The aim is to determine the biaxial strain in the (001) plane for which EuTiO3 (cubic perovskite) attains a density of 6.90 g/cm³, within a tolerance of 0.01 g/cm³. The calculations are carried out in VASP with PBEsol. Calculations are available only at the following settings: 0, +0.5, +1 and +1.5 %.

A first calculation at 0 % returns 7.05 g/cm³. So far the result is too high. It is known that stretching a crystal usually lowers its density. The search therefore moves to +1 %, which yields 6.95 g/cm³.

A linear estimate based on the last two results places the target near +1.50 %. The closest setting that can be used is +1.5 %, and it yields 6.90 g/cm³. This lies within the tolerance around the target of 6.90 g/cm³, and the search ends after three runs.